Search over biaxial strain in the (0001) plane for a specified band gap of HgTe (P3_221)

We require the biaxial strain in the (0001) plane that brings the band gap of HgTe (P3_221) to 1.17 eV (tolerance 0.01 eV). Runs were made with VASP 6.6.1 at the HSE06 level. Before these calculations, all structures had been relaxed using PBE. For this study, calculations are possible at -0.5, 0, +0.5 and +1 % and at no other setting.

The initial run was made at −0.5 % and gave 1.12 eV. Starting from an extreme setting produced a value that is too low, so every remaining candidate lies on the opposite side. Running +0.5 % next yields 1.21 eV. Drawing a straight line through the two most recent results puts the target near +0.06 %. At 0 %, the closest available setting, the result is 1.17 eV. The value falls within tolerance, which concludes the search after three runs.